For Al5GaAs3P3 (P3m1), the task is to find the biaxial strain in the (0001) plane at which the in-plane stress equals -3.655 GPa to within 0.300 GPa. The runs below are PBEsol calculations done in the unnamed code. Calculations are available at -2, -1, +1 and +2 % and at no other settings.

At -1 %, the first run gives a value of -1.776 GPa. We know that more stretching needs more tensile stress. With the current value too high, this points to -2 % as the next setting, which gives -3.659 GPa. This is within the tolerance, so the search ends after two runs.